Exercise: at which pressure does the band gap of SnPbO3 (cubic perovskite) reach 2.442 eV, within 0.030 eV? We answer this with calculations using MS2 in VASP 6.6.1. Only the following settings can be computed: 0, 2.5, 5 and 7.5 GPa.

At 0 GPa, the first calculation gives 2.043 eV. Since the first run sits at the end of the range and gives a value that is too low, only one direction is open. We try 5 GPa. This gives 2.432 eV. This is within the tolerance, so the search ends.